Goal: find the pressure that brings the mean nearest-neighbour distance of NiCu (WC type) to 2.500 Å within 0.002 Å, using PBE calculations in GPAW 26.7.0. The settings open to me are 0, 2.5, 5 and 7.5 GPa. Nothing in between can be run.

The first run, at 0 GPa, gives 2.511 Å. It is known that pressure usually brings the atoms closer together. The value I have is too high, so I stepped to 5 GPa on the appropriate side and obtained 2.488 Å.

From the last two runs, a linear estimate points to about 2.4 GPa, so I chose 2.5 GPa as the nearest available setting. It gives 2.499 Å. This is close enough to the target of 2.500 Å, and the search ends after three runs.

The complete run log, in order of execution, is as follows.

```
pressure (GPa),mean nearest-neighbour distance (Å)
0,2.511
5,2.488
2.5,2.499
```